Among 9 crystals that contain gallium, I looked for one with a maximum zone-centre phonon frequency without LO shift of 416.4 cm⁻¹, within 30.0 cm⁻¹, calculating one at a time with PET-OMAD-S in UPET 0.3.1. Below is the mean atomic mass of each candidate, which was known beforehand.

| candidate | mean atomic mass (u) |
|---|---|
| VGaO4 (Cmcm) | 31 |
| GaIn3As2P2 (Pmm2) | 78 |
| GaCuBTe4 (I-4) | 93 |
| AlGaCu (Pmmm) | 53 |
| K2GaBO4 (F-43m) | 28 |
| YGaSn (P-62m) | 92 |
| GaIn2Se3 (P-3m1) | 89 |
| AlGa4P5 (I-4m2) | 46 |
| Ga3In2Sb5 (R3m) | 105 |

The guide here was a trend from earlier results for crystals that contain gallium, in which a higher mean atomic mass mostly comes with a lower maximum zone-centre phonon frequency without LO shift.

1. GaIn2Se3 came first and gave 137.3 cm⁻¹.
2. With the result too low, AlGaCu came next because of its lower mean atomic mass (53 u). It gave 332.7 cm⁻¹.
3. The last two results, joined by a straight line, point to a mean atomic mass of about 38 u. Among those left, VGaO4 is closest with 31 u. Its result was 941.8 cm⁻¹.
4. A straight line through the last two results puts the target at a mean atomic mass of about 50 u. Of the candidates left, AlGa4P5 comes nearest (46 u), and it gave 449.2 cm⁻¹.

The search has come to an end without a match. Going by the results so far and the rule that guided the search, the crystal we want should have a mean atomic mass between 46 u and 53 u, but none of the untried candidates falls in that range. The closest I got was AlGa4P5, at 449.2 cm⁻¹.